The task: find the strain along [010] under uniaxial stress that gives Ni3Pt (C2/m) a density of 12.51 g/cm³, within 0.01 g/cm³. We use PBE in VASP 6.6.1. Only the settings -1, 0, +1 and +2 % are available for a run, and the search stays within them.

A first run at 0 % returns 12.57 g/cm³. The current result is too high. Since stretching a crystal usually lowers its density, the next run moves to +1 %, which gives 12.54 g/cm³. The last two runs, joined by a straight line, point to about +2.0 %. At +2 %, the nearest available setting, we find 12.51 g/cm³. This meets the target of 12.51 g/cm³ within the tolerance, after three runs in total.